Find one of 9 crystals of space group P4/mmm whose Debye temperature is 339 K, within 20 K. You compute the candidates one after another using PBEsol in SIESTA 5.4.2.

We start from known values. The next table gives the volume per atom of each candidate from earlier work.

| candidate | volume per atom (Å³) |
|---|---|
| CaLiMg2 | 25.20 |
| BaSrPCl | 30.40 |
| Ge2TeSe | 24.53 |
| NaAgO | 15.36 |
| Li2MgBi | 20.96 |
| HfTiN2 | 10.54 |
| Li2InPTe | 21.61 |
| ZrTaC2 | 11.76 |
| ScH2F | 14.95 |

Earlier results for crystals of space group P4/mmm show that a larger volume per atom mostly goes with a lower Debye temperature. We use this to choose the next candidate.

1. First you compute Li2MgBi and get 287 K.
2. Too low, so you choose NaAgO, whose volume per atom is smaller at 15.36 Å³. The calculation gives 341 K.

That matches the target of 339 K, and the search ends after two runs.